# Screening crystals that contain aluminium for a given band gap

Which of 15 crystals that contain aluminium has a band gap of 1.12 eV, within 0.20 eV? The band gap is calculated with SCAN in VASP, one candidate at a time. From earlier calculations, the mean nearest-neighbour distance is known for each candidate. The values are:

| candidate | structure | mean nearest-neighbour distance (Å) |
|---|---|---|
| V2AlC | R3m | 2.183 |
| ScAlO3 | R3m | 1.908 |
| Y2AlInO6 | R3 | 2.018 |
| AlInAs2 | P3m1 | 2.502 |
| GaAlAs2 | P3m1 | 2.452 |
| Sc2AlInO6 | P-6m2 | 1.996 |
| TiAlRu | Amm2 | 2.558 |
| AlFe2Si | Heusler | 2.397 |
| TaAl | P-3m1 | 2.805 |
| TiAl | CsCl type | 2.742 |
| HfTaAl4 | F-43m | 2.720 |
| AlGa2In3P6 | P31m | 2.411 |
| AlGaInAs3 | P3m1 | 2.477 |
| HfAl2PbO6 | P4/mmm | 1.973 |
| Al2GaAs3 | I-4m2 | 2.454 |

The choice of the next candidate follows a trend from earlier results for crystals that contain aluminium: where the mean nearest-neighbour distance is larger, the band gap is mostly smaller.

The search starts with AlGa2In3P6, which gives 1.35 eV.

This is too high, so the next candidate has a larger mean nearest-neighbour distance: GaAlAs2, with 2.452 Å. It gives 1.01 eV.

This matches 1.12 eV within the tolerance. The search ends here.